The target is a band gap of 3.6 eV, within 0.1 eV. There are 12 crystals that contain nitrogen to choose from. Candidates are calculated one by one, using G0W0@PBE in VASP 6.6.1. These calculations used fixed structures. They had been relaxed earlier with PBEsol.

The mean atomic mass is already available for all candidates. The table gives it.

```
candidate         mean atomic mass (u)
Al2GaN3 (I-4m2)                   27.6
CuTeCN (R3m)                      54.3
AlGa2N3 (P-3m1)                   34.7
GaAlN2 (P4/mmm)                   31.2
Y2GaN3 (I4/mmm)                   48.3
AlN (P6_3/mmc)                    20.5
ScAl3N4 (P3m1)                    22.7
Na2LiN3O6 (Imm2)                  15.9
Al5InN6 (P4/mmm)                  27.8
HfBN2Cl (I-4m2)                   50.6
InB2N3 (P3m1)                     29.7
AlB2PN2 (I-4m2)                   17.9
```

Earlier results for crystals that contain nitrogen show a trend. Those with a higher mean atomic mass mostly have a smaller band gap. This guides the choice. Start with GaAlN2. The calculation gives 2.4 eV. Too low. The next candidate needs a lower mean atomic mass. That is AlN, at 20.5 u. Its result is 5.0 eV. A linear estimate points to a mean atomic mass of roughly 26.3 u. Of the remaining crystals, Al2GaN3 is closest, with 27.6 u. The calculation gives 4.5 eV. Too high. The next candidate needs a higher mean atomic mass. That is InB2N3, at 29.7 u. Its result is 1.3 eV. The value is too low. The next crystal, Al5InN6, has a lower mean atomic mass: 27.8 u. It gives 3.5 eV. That is close enough to 3.6 eV. So this crystal is the answer. It took five runs.